Among 13 crystals that contain silicon, the target is a band gap of 3.565 eV to within 0.300 eV. Calculations use HSE06 in VASP and treat one candidate at a time. Before the property calculations, each structure was relaxed with r2SCAN.

The mean atomic mass of each candidate is known in advance:

| candidate | structure | mean atomic mass (u) |
|---|---|---|
| ZrSiO4 | P-6m2 | 31 |
| Hf2SiGeO8 | I-4 | 49 |
| SiO2 | I-42d | 20 |
| BaSi2 | CdI2 type | 64 |
| Zn2SiSnSb4 | I-4 | 96 |
| Hf3Si3N8 | P-6 | 52 |
| SiGe5 | P3m1 | 65 |
| SiSe2 | C222_1 | 62 |
| NbSi | Cmcm | 60 |
| Si2Ge | P-3m1 | 43 |
| Ti3SiO8 | Pm | 25 |
| Si5Ge6Sn | Cm | 58 |
| ZrHfSi2O8 | Pm | 38 |

For crystals that contain silicon, earlier results indicate that the band gap is mostly smaller where the mean atomic mass is higher. The choice of candidates follows this trend.

1. We start with Si5Ge6Sn: 0.838 eV.
2. That is too low, so a crystal with a lower mean atomic mass comes next: ZrHfSi2O8, with a mean atomic mass of 38 u. It gives 5.973 eV.
3. Joining the last two results by a straight line gives a mean atomic mass of roughly 47 u. Among those left, Hf2SiGeO8 is nearest at 49 u. It yields 6.441 eV.
4. The result for Hf2SiGeO8 moved away from the target, against the rule of thumb, so the mean atomic mass is not all that counts. The search continues. To bring the value down, Hf3Si3N8 is chosen for its higher mean atomic mass of 52 u. It yields 3.525 eV.

Result: Hf3Si3N8, with 3.525 eV, meets the target of 3.565 eV.